A search was made for the pressure that brought the change in volume per atom of Si7Sn3C2 (P3m1) to −7.709 %, within 0.400 %, using calculations with PET-OMAD-S in UPET 0.3.1. Runs were possible only at the following settings: 2, 4, 6 and 8 GPa.

Starting at 8 GPa, the calculation gave a value of −8.753 %.

Since the first run already lay at an end of the range and fell below the target, the remaining choices lay on a single side. The search moved to 6 GPa, where the result was −6.891 %.

Between the neighbouring settings 6 GPa and 8 GPa the value passed the target of −7.709 %, yet both results remained outside the tolerance. Setting 6 GPa gave the closest value, −6.891 %, and a straight line through the two results reached the target near 6.9 GPa.